This example shows how to search for the biaxial strain in the (110) plane that brings the volume per atom of InAs (zinc blende) to 28.16 Å³, within 0.02 Å³. Each run is a GFN1-xTB calculation in tblite 0.8.0. Runs are possible at -1.5, -1, -0.5 and 0 %, and at no other settings in between or beyond these.

Starting at -0.5 %, we obtain 28.04 Å³.

With the value currently too low, we can use the fact that stretching a crystal usually gives it more volume. This points us to 0 %, which gives 28.16 Å³. This lies within the tolerance, so the search is finished after two runs.